This section searches 10 crystals that contain zinc for a band gap of 2.1 eV within 0.1 eV, calculating one candidate at a time with optB88-vdW+U in VASP. The crystal structures had previously been relaxed with PBEsol. The candidates are listed below with their mean atomic mass, which is known beforehand.

| candidate | structure | mean atomic mass (u) |
|---|---|---|
| MgHf2ZnO6 | R3 | 54.3 |
| Zn3Hg3SeS5 | P3m1 | 86.4 |
| MgZnGe2O6 | R3 | 33.1 |
| Ca2Zn2SO3 | Pmm2 | 36.4 |
| ZnCd5O6 | P31m | 60.3 |
| CaZnS2 | Pmmn | 42.4 |
| CaZnO2 | Pmmn | 34.4 |
| ZnHgSeS | R3m | 94.3 |
| Ca2Zn2S3O | Pmm2 | 40.4 |
| MgZnSn2O6 | R3 | 42.3 |

Among crystals that contain zinc, a higher mean atomic mass has mostly gone with a smaller band gap in earlier results, and the choice is made accordingly.

Starting with Ca2Zn2SO3, one obtains 1.6 eV.

The value lies below the target. Choosing a lower mean atomic mass, the next candidate is MgZnGe2O6 at 33.1 u, giving 3.3 eV.

This is too high, so a crystal with a higher mean atomic mass is taken next: CaZnO2, with a mean atomic mass of 34.4 u. It gives 3.1 eV.

No match was found. The mean atomic mass of the wanted crystal should fall between 34.4 u and 36.4 u, judging by the results so far and the guiding rule, and no candidate left untried lies in that interval. Among the crystals computed in three runs, Ca2Zn2SO3 came closest, with 1.6 eV.